The aim is to find which of 11 point defects in crystals that contain aluminium has a substitution energy of 6.498 eV, within 0.200 eV. The substitution energy is calculated for one candidate at a time with MACE-MPA-0 in MACE.

The following table gives the change in volume per atom of every candidate. These values come from earlier calculations.

\begin{tabular}{lrrr}
\hline
candidate & crystal structure & defect & change in volume (\%) \\
\hline
ZnAl2O4 & spinel & Se-doped, cell of 28 atoms & 5.4 \\
Al2Ga3As5 & Imm2 & Si-doped, cell of 30 atoms & -1.2 \\
TiCrAlC & P6\_3mc & Zr-doped, cell of 32 atoms & 1.6 \\
MnAlGe & P4/nmm & In-doped, cell of 24 atoms & 2.2 \\
ZnAlNO & Pmc2\_1 & As-doped, cell of 32 atoms & 4.6 \\
Al3GaAs2P2 & Pm & Si-doped, cell of 32 atoms & -1.1 \\
AlAgRhRu & F-43m & Mn-doped, cell of 32 atoms & 0.4 \\
Zn2AlCuSe4 & I-42m & Cd-doped, cell of 32 atoms & 2.4 \\
AlCo & R-3m & Ga-doped, cell of 32 atoms & 1.4 \\
Al3GaO6 & Cm & Pb-doped, cell of 30 atoms & 6.0 \\
AlMo3 & Pm-3n & Ag-doped, cell of 32 atoms & 0.5 \\
\hline
\end{tabular}

Earlier results for point defects in crystals that contain aluminium show that those with a larger change in volume per atom mostly have a higher substitution energy. This was used to guide the choice.

For the first candidate, Si-doped Al3GaAs2P2, the result is 0.855 eV. Since the value is too low, the next candidate should have a larger change in volume per atom. As-doped ZnAlNO (4.6 %) is chosen and gives 6.504 eV. This crystal is therefore the one that was looked for.